The task is to pick out, from 9 films with (100) faces, a crystal whose ionisation energy is 8.7 eV within 0.2 eV. Each candidate is calculated in turn with HSEsol, using the unnamed plane-wave code. The crystal structures were relaxed beforehand with a different method, PBEsol.

We already have the band gap of each candidate from earlier calculations. I have listed them here:

| candidate | crystal structure | film | band gap (eV) |
|---|---|---|---|
| TiO2(100) | P2_1/c | 4.7 Å | 3.867 |
| GaIn2Sb2As(100) | Imm2 | 8.8 Å | 1.316 |
| K5Ba2Sb3(100) | I4/mmm | 11.6 Å | 0.653 |
| HgSO4(100) | Pmn2_1 | 6.6 Å | 3.401 |
| Ba2SnPbO6(100) | – | 9 Å, O at the surface | 1.704 |
| SnSiO4(100) | I-4 | 5.3 Å | 4.257 |
| MgZn3O4(100) | – | 11 Å, Mg at the surface | 2.970 |
| Ba6Sn3Pb3S4O14(100) | – | 9 Å, S at the surface | 1.003 |
| YSc2In2N5(100) | C2/m | 18.7 Å | 0.248 |

The choice was guided by earlier results for films with (100) faces, where those with a larger band gap mostly had a higher ionisation energy. I started with YSc2In2N5(100), which gave 5.2 eV. The value is too low, so the next choice was MgZn3O4(100), whose band gap is larger at 2.970 eV. It came out at 6.4 eV. Since the result is below the target, I moved to a larger band gap and took TiO2(100) (3.867 eV), which gave 8.8 eV. Since that is close enough to 8.7 eV, this crystal is the one the search was meant to find, and the search ends after three runs.